### The maximum zone-centre phonon frequency without LO shift of crystals of space group P3m1 that contain tin: selecting a candidate with a desired value

Among 9 crystals of space group P3m1 that contain tin, a crystal is sought with a maximum zone-centre phonon frequency without LO shift of 170 cm⁻¹, within a tolerance of 30 cm⁻¹. The maximum zone-centre phonon frequency without LO shift of each candidate is calculated in turn with PET-OMat-S, using UPET. Each candidate is listed below with its mean atomic mass, which does not need to be calculated.

| candidate | mean atomic mass (u) |
|---|---|
| Si5Sn | 43.2 |
| TiSnPbC | 96.4 |
| MgCdSn2O4 | 54.8 |
| CuAgAuSn | 121.8 |
| Au3PdSn | 163.2 |
| Au7Pd2Sn3 | 162.3 |
| Si4GeSnC4 | 35.2 |
| SnPb7 | 196.1 |
| Si5Sn3C4 | 45.4 |

The choice is guided by a trend in earlier results for crystals of space group P3m1 that contain tin: those with a higher mean atomic mass mostly show a lower maximum zone-centre phonon frequency without LO shift.

The search begins with TiSnPbC, whose maximum zone-centre phonon frequency without LO shift is calculated to be 609 cm⁻¹.

The result lies above the target. A candidate with a higher mean atomic mass is therefore selected, namely SnPb7, at 196.1 u, and its calculation yields 129 cm⁻¹.

The result lies below the target. A candidate with a lower mean atomic mass is therefore selected, namely Au3PdSn, at 163.2 u, and its calculation yields 151 cm⁻¹.

Accordingly, this is the crystal that was looked for, and no further candidates need be examined.